Here we search for the pressure that brings the volume per atom of ScAlN2 (P3m1) to 11.93 Å³, to within 0.08 Å³. Each trial is a calculation with SevenNet-0 in SevenNet 0.13.0. Only 0, 4, 8 and 16 GPa are available as settings for the runs, and any answer must be chosen from among them.

We begin with a first run at 0 GPa, which gives 12.52 Å³. Since the result so far is too high and since pressure lowers the volume per atom, the sensible next step is 4 GPa. Running it gives 12.22 Å³. If we draw a straight line through the two most recent results, it meets the target near 7.9 GPa. We therefore run at 8 GPa, the closest available setting, and get 11.96 Å³. This is close enough to 11.93 Å³ to count as a match, so no further runs are needed. In total we made three runs.